A target electron affinity among films that contain arsenic

Which of 12 films that contain arsenic has an electron affinity of 3.34 eV, within 0.05 eV? I calculate the electron affinity with PBE in GPAW 26.7.0, one candidate at a time. The following table lists the mean nearest-neighbour distance for every candidate, as known from earlier calculations.

```
candidate,crystal structure,film,mean nearest-neighbour distance (Å)
Al2InAs2P(100),Imm2,6.1 Å,2.463
AlInAsP(11-20),P3m1,8.2 Å,2.449
Ga5Sb2As3(100),C2,14.1 Å,2.557
Al4SbAsP2(010),Cm,10.1 Å,2.414
Ga2InAs3(11-20),P3m1,8.3 Å,2.511
In3SbAsP(010),Cm,4.4 Å,2.593
Ga3AlAs4(11-20),P3m1,6.1 Å,2.470
LiMgAs(110),half-Heusler,6.6 Å,2.630
AlGa2AsP2(11-20),P3m1,3.9 Å,2.345
AlGaInAs3(11-20),P3m1,6.3 Å,2.507
CdAs(001),Pbca,4.1 Å,2.564
AlGa2Sb2As(010),Imm2,4.3 Å,2.550
```

Earlier results on films that contain arsenic link a larger mean nearest-neighbour distance to a smaller electron affinity in most cases, and I rely on that when picking candidates. First I calculate AlGaInAs3(11-20), which gives 4.66 eV. The result lies above the target. Next I take LiMgAs(110), with a larger mean nearest-neighbour distance of 2.630 Å, and obtain 3.34 eV. This candidate is the one I wanted, found after two runs.